# Selecting one of the crystals that contain zinc by its isotopically pure lattice thermal conductivity at 300 K

The search looks among 12 crystals that contain zinc for one with an isotopically pure lattice thermal conductivity at 300 K of 16 W/(m K), to within 1 W/(m K). Candidates are calculated one after the other with PET-MAD-S 1.6+D3(BJ) in UPET. The table below gives the mean atomic mass of every candidate, which is known in advance.

```
candidate    structure  mean atomic mass (u)
ZnCd4Te3Se2        R3m                   106
Li2Zn2AsP        P-4m2                    42
ZnTe          wurtzite                    96
MgZn3O4          Pm-3m                    36
Zn2CdHgTe4         R3m                   119
Zn2CdHgS4          R3m                    72
Mg3ZnO4          Pm-3m                    25
ZnGa2S4            I-4                    48
Zn2Cd3Te5          R3m                   111
Zn2CdS3           Imm2                    57
CaZn2P2          P-3m1                    47
ZnO          rock salt                    41
```

In earlier results for crystals that contain zinc, mean atomic mass and isotopically pure lattice thermal conductivity at 300 K have mostly moved in opposite directions, a higher mean atomic mass going with a lower isotopically pure lattice thermal conductivity at 300 K. This helps decide which candidate to try.

For the first candidate, ZnO, the result is 14 W/(m K).

The result is below the target. The next candidate, MgZn3O4, has a lower mean atomic mass of 36 u and gives 17 W/(m K).

With this result the target is met, and the search among the crystals is complete.